SiO2 (I-42d) and strain along [110] under uniaxial stress: a step-by-step search for a wanted band gap

Suppose we want the band gap of SiO2 (I-42d) to be 8.36 eV, within 0.01 eV. At which strain along [110] under uniaxial stress does this happen? We find out through calculations with HISS, run in the unnamed plane-wave code. Only 0, +1, +2 and +3 % are available as settings for the runs, and any answer must be chosen from among them.

To get started, we calculate at +2 % and obtain 8.43 eV. That lies above the target, and one run alone cannot tell us the direction. A second run at +3 % gives 8.36 eV. That result is close enough to the target, 8.36 eV, and the search ends after two runs.